**Density of SiO2 (P6_222) as a function of share of Si replaced by C**

Target: a density of 2.38 g/cm³ for SiO2 (P6_222), within 0.03 g/cm³. Setting: share of Si replaced by C. Method: PBEsol in GPAW. Runs can be done only at 0, 33.3, 66.7 and 100 %, and at no other settings.

The search opens with a run at 100 %. The result is 3.02 g/cm³. Run one used an extreme setting, and its value was too high. That leaves settings on one side only, and 33.3 % comes next, giving 2.58 g/cm³. By a linear estimate from the last two points, the target sits at about 3 %. The run at 0 %, the closest available, gives 2.37 g/cm³. Close enough to 2.38 g/cm³, so no further runs are needed.